At which biaxial strain in the (11-20) plane does the density of LiNbO2 (P6_3/mmc) reach 5.520 g/cm³, within 0.007 g/cm³? This question is answered by calculations with PET-OMat-S in UPET. Each run must use one of the following settings: -0.5, 0, +0.5 and +1 %.

Starting at 0 %, the value comes out as 5.555 g/cm³.

Because the current value is too high and stretching a crystal usually lowers its density, the setting is moved accordingly. The run at +0.5 % gives 5.515 g/cm³.

Since this is within the tolerance, the search is complete.